**Search over pressure for a set density of Sr2CaWO6 (Fm-3m)**

Target: a density of 5.91 g/cm³ for Sr2CaWO6 (Fm-3m), within 0.02 g/cm³. To get there, the pressure is changed and each run is calculated in Quantum ESPRESSO with PBEsol. The available settings are 0, 2, 4, 6 and 8 GPa, and no others can be run.

Beginning with 4 GPa, the value comes out at 6.10 g/cm³.
Current value too high. As pressure raises the density, 0 GPa is the setting to try now. It gives 5.92 g/cm³.
Target reached, and the search ends after two runs.